To find which of 9 crystals of space group R3 that contain oxygen reached a minimum direct gap of 3.734 eV, within 0.100 eV, candidates were calculated singly with r2SCAN in VASP. The structures used here had first been relaxed with PBE.

The mean atomic mass was already known for every candidate, as the table below lists.

| candidate | mean atomic mass (u) |
|---|---|
| HfMn2SnO6 | 50.31 |
| Al3GaO6 | 24.67 |
| CsLiNb2O6 | 42.17 |
| ZrTiZn2O6 | 36.58 |
| GaIn3O6 | 51.02 |
| MgSeO | 39.76 |
| ScGa2InO6 | 39.52 |
| LaY2ScO6 | 45.77 |
| ScIn3O6 | 48.54 |

This rule held for crystals of space group R3 that contain oxygen in earlier results: those with a higher mean atomic mass mostly had a smaller minimum direct gap. It shaped the order of the search.

The first candidate was MgSeO, with a minimum direct gap of 1.847 eV.

That was too low, so the next candidate had a lower mean atomic mass: Al3GaO6, with 24.67 u. It gave 5.392 eV.

With the result too high, the next pick was ZrTiZn2O6, whose mean atomic mass was higher at 36.58 u. It gave 3.721 eV.

That was close enough to 3.734 eV, so this crystal was the one the search had been looking for. It took three runs.